### Finding a crystal with a given mean nearest-neighbour distance among crystals that contain tin

We searched 12 crystals that contain tin for one with a mean nearest-neighbour distance of 2.10 Å, within 0.03 Å. Each candidate was calculated in turn with AM05 in SIESTA.

Below, the candidates are listed with their known mean atomic mass.

```
candidate            mean atomic mass (u)
Sr2TaSnO6 (P4/mmm)                  57.09
V2GeSnH2 (Pmm2)                     49.21
Sr2NbSnO6 (P4/mmm)                  48.29
Si2Sn (I-4m2)                       58.29
SnClF (P4/nmm)                      57.72
Sn2SeS (R-3m)                       87.11
SnPbO3 (I4/mcm)                     74.78
Mg2SiSnO6 (Cm)                      29.14
CdCu2SnTe2S2 (Fmm2)                 84.69
SiSn3 (I-42d)                       96.05
BaHf2SnO6 (Amm2)                    70.90
GeSn2S3 (P-3m1)                     67.70
```

The choice of candidates followed a trend from earlier results for crystals that contain tin. In these, the mean atomic mass and the mean nearest-neighbour distance mostly rise together.

1. The first candidate is SiSn3. Its mean nearest-neighbour distance is 2.83 Å.
2. The result exceeds the target. Sr2TaSnO6, with its lower mean atomic mass of 57.09 u, gives 2.18 Å.
3. A straight line through the last two results points to a mean atomic mass near 52.29 u. The nearest candidate left is V2GeSnH2 (49.21 u), and it gives 2.09 Å.

The result lies within the tolerance. This crystal is the one sought for a target of 2.10 Å, found after three runs.